**Which of the crystals of space group R3m has the elastic constant C12 we need**

My goal was to find, among 13 crystals of space group R3m, one whose elastic constant C12 comes to 71 GPa within 5 GPa. I ran PET-OMAD-S calculations in UPET for one candidate at a time. Here is the mean nearest-neighbour distance for each candidate, taken from earlier calculations:

| candidate | mean nearest-neighbour distance (Å) |
|---|---|
| Cu4TeSeS2 | 2.274 |
| Mg4SnTe4Se | 2.917 |
| Li3Zr2Ir3B | 2.217 |
| Bi4Sb3As | 2.909 |
| ZrTi2Ta2Si5 | 2.542 |
| TiMoN | 2.070 |
| Zr2Nb2MoN5 | 2.197 |
| Ge7Sn3 | 2.532 |
| CdHgS2 | 2.529 |
| Ga7P3N4 | 2.060 |
| ZnCdO2 | 2.014 |
| In2PN | 2.267 |
| Al4In3Sb4As3 | 2.598 |

Earlier results for crystals of space group R3m show that those with a larger mean nearest-neighbour distance mostly have a lower elastic constant C12, so I used that to guide my choice. For Zr2Nb2MoN5, my first calculation, I got 164 GPa. Too high. Next I took Bi4Sb3As, whose mean nearest-neighbour distance is larger (2.909 Å), and got 27 GPa. Following a straight line through the last two results, the target lies at a mean nearest-neighbour distance of about 2.680 Å. The nearest crystal left is Al4In3Sb4As3 (2.598 Å), and its result was 33 GPa. As the last result was too low, the search moved to a smaller mean nearest-neighbour distance and took Cu4TeSeS2 (2.274 Å), giving 70 GPa. So this one fits, and I did not need to look further.